Here the goal is a density of 3.823 g/cm³ for KNaZn2F6 (Fm-3m), within 0.020 g/cm³, and the setting to vary is pressure. All runs use PBE in CP2K 2026.2. Settings other than 0, 3, 6, 9 and 12 GPa could not be run, so only those values are covered.

I began at 0 GPa and got 3.688 g/cm³.

Here the physics helps: pressure raises the density. With the current value too low, the search moves to 3 GPa, giving 3.833 g/cm³.

That meets the target: 3 GPa gives 3.833 g/cm³, after two runs.

Exactly 3.823 g/cm³ would fall at about 2.79 GPa, interpolated between the runs.